Setting the biaxial strain in the (001) plane so that HfO2 (P4_2/nmc) has the required minimum direct gap

Find the biaxial strain in the (001) plane that brings the minimum direct gap of HfO2 (P4_2/nmc) to 6.47 eV within 0.01 eV. Calculations use G0W0@LDA in ABINIT 10.8.3. The geometries used here come from relaxations with PBE. We may carry out runs at -0.75, 0, +0.75 and +1.5 % and at no intermediate or additional settings.

The first run, at 0 %, gives 6.53 eV.

Since the result exceeds the target and one run gives no direction, we next try -0.75 % and obtain 6.55 eV.

That was the wrong way. Going to the other side, at +0.75 %, gives 6.47 eV.

That lies within the tolerance, and the search is complete after three runs.